**Tuning the ionisation energy of Al2Ga2AsP3 (Cm) by thickness of a film with (010) faces**

This page records a search for the thickness of a film with (010) faces that brings the ionisation energy of Al2Ga2AsP3 (Cm) to 5.587 eV (tolerance 0.010 eV), using PBE as implemented in VASP. The setting may take the values 3.9, 5.9, 7.8 and 9.8 Å and no others.

The first run, at 3.9 Å, gives 5.795 eV.

With the first run at the outermost setting and its value too high, only settings on the opposite side are left to consider. The next run, at 5.9 Å, gives 5.618 eV.

Since the last change was in the correct direction but insufficient, 7.8 Å is tried next and yields 5.588 eV.

This agrees with the target of 5.587 eV within the tolerance, and the search ends after three runs.